Biaxial strain in its plane needed to reach a target film height in TaSnSe2S2 (single layer)

For TaSnSe2S2 (single layer), the question is which biaxial strain in its plane gives a film height of 3.19 Å, within 0.01 Å. Calculations with SevenNet-l3i5, run in SevenNet, are used to answer it. The runs were limited to -1.6, -0.8, 0, +0.8 and +1.6 %, and any answer has to be chosen from among these settings.

A first calculation at 0 % yields 3.21 Å.

That lies too high. To learn which way the value moves, a second run is made at -1.6 %. It gives 3.25 Å.

A straight line through the last two runs reaches the target at about +0.80 %. The nearest available setting is +0.8 %, which gives 3.19 Å.

This meets the target within the tolerance, and the search stops after three runs.